# Finding the biaxial strain in the (001) plane that gives YScSi2O7 (C2) a chosen band gap

We seek the biaxial strain in the (001) plane at which YScSi2O7 (C2) has a band gap of 4.40 eV, within 0.01 eV. The calculations use PBE in SIESTA 5.4.2. The available settings are -2, -1, 0, +1 and +2 %. No others can be used.

First run: at 0 %, the value is 4.55 eV.

The result exceeds the target. We need a second point to see the trend. At -2 %, the value is 4.62 eV.

The value moved away from the target. So we switch sides and run at +2 %. The result is 4.40 eV.

The target of 4.40 eV is met within the tolerance. The search stops here.

The table lists every run described above, in the order in which it was made.

```
strain (%)  band gap (eV)
0                    4.55
-2                   4.62
2                    4.40
```